## Tuning the c-axis product of resistivity and mean free path of Be (hcp) by pressure

At which pressure does the c-axis product of resistivity and mean free path of Be (hcp) reach 25.539 ×10⁻¹⁶ Ω m², within 0.050 ×10⁻¹⁶ Ω m²? This was determined by PBEsol calculations in GPAW. Results can be obtained at 0, 4, 8, 12 and 16 GPa, but not at intermediate or further settings.

The first run, at 0 GPa, gives 25.639 ×10⁻¹⁶ Ω m². With the first run at the outermost setting and its value too high, only settings on the opposite side are left to consider. The next run, at 8 GPa, gives 25.106 ×10⁻¹⁶ Ω m².

Since the target falls between the values found at 0 GPa and 8 GPa, 4 GPa is chosen next. The result is 25.379 ×10⁻¹⁶ Ω m². Between the adjacent settings 0 GPa and 4 GPa, the results bracket the target of 25.539 ×10⁻¹⁶ Ω m², yet both lie outside the tolerance. The best available choice is therefore 0 GPa, which gives 25.639 ×10⁻¹⁶ Ω m². By linear interpolation, the target corresponds to about 1.5 GPa.